The biaxial strain in its plane is varied until the calculated electron affinity of GaIn5Te4Se2 (single layer) comes within 0.03 eV of 4.34 eV. All runs use PBEsol in CP2K. No settings other than 0, +1, +2 and +3 % are accessible to calculation.

The initial run is made at 0 % and gives 3.97 eV. The value from the first run was too low, and that run already used an extreme setting. So the search can only go one way. +1 % comes next and gives 4.11 eV.

A linear estimate from the last two runs places the target near +2.6 %. The closest available setting is +3 %, which gives 4.40 eV. The target lies between the results at +1 % and +3 %, so the next run is made at +2 %, between them. It gives 4.26 eV. The target value, 4.34 eV, falls between the results for +2 % and +3 %, which are neighbouring settings. Neither result lies within the tolerance, and the search therefore found no suitable setting. The setting +3 % comes closest, with 4.40 eV, and a linear estimate places the target near +2.6 %.